Using PBE0 in VASP, we search for the share of Ga replaced by In at which the band gap of Al2Ga3As3P2 (Cm) equals 2.380 eV, give or take 0.007 eV. The geometries used here come from an earlier relaxation with PBEsol. Since calculations could be done at 0, 33.3, 66.7, 83.3 and 100 % only, the question must be answered among these values.

Starting at 33.3 %, we find 2.401 eV.

This is too high, and a single run does not tell us which way to move, so a second run is made at 66.7 %. It gives 2.383 eV. The result is therefore acceptable and no further runs are needed.